We seek, among 15 crystals that contain tantalum, a crystal with a density of states near the Fermi level of 2.13 states/eV per atom to within 0.04 states/eV per atom. Each candidate is calculated in turn with AM05, using Quantum ESPRESSO. As a starting point, the following table lists the mean nearest-neighbour distance for each candidate, as known from earlier calculations.

<table>
<tr><th>candidate</th><th>structure</th><th>mean nearest-neighbour distance (Å)</th></tr>
<tr><td>TaMoAsC</td><td>P3m1</td><td>2.3118</td></tr>
<tr><td>TiTaN2</td><td>P-3m1</td><td>2.1585</td></tr>
<tr><td>BaTaO3</td><td>cubic perovskite</td><td>2.2045</td></tr>
<tr><td>TaMoCS</td><td>P3m1</td><td>2.2829</td></tr>
<tr><td>TaMoCN</td><td>P3m1</td><td>2.1823</td></tr>
<tr><td>TaC</td><td>rock salt</td><td>2.2186</td></tr>
<tr><td>TaNbC</td><td>P3m1</td><td>2.1756</td></tr>
<tr><td>TiTaN2</td><td>P4/mmm</td><td>2.1412</td></tr>
<tr><td>HfTa2</td><td>cubic Laves</td><td>2.8952</td></tr>
<tr><td>TaN</td><td>P6_3/mmc</td><td>2.2071</td></tr>
<tr><td>Ta4N</td><td>Pm-3m</td><td>2.2993</td></tr>
<tr><td>HfTa2CN2</td><td>P3m1</td><td>2.2011</td></tr>
<tr><td>HfTaN2</td><td>P-3m1</td><td>2.2342</td></tr>
<tr><td>TaV2</td><td>cubic Laves</td><td>2.6348</td></tr>
<tr><td>TaNb2</td><td>cubic Laves</td><td>2.8293</td></tr>
</table>

In earlier results for crystals that contain tantalum, the mean nearest-neighbour distance and the density of states near the Fermi level have mostly risen together, so that a larger mean nearest-neighbour distance points to a higher density of states near the Fermi level. This serves as a guide for the search.

The first candidate is TaN, whose density of states near the Fermi level comes out as 0.22 states/eV per atom. To raise the result, a crystal with a larger mean nearest-neighbour distance is chosen, namely HfTa2 at 2.8952 Å, and it yields 2.11 states/eV per atom. This meets the target 2.13 states/eV per atom within the tolerance, and the search among the crystals concludes after two runs.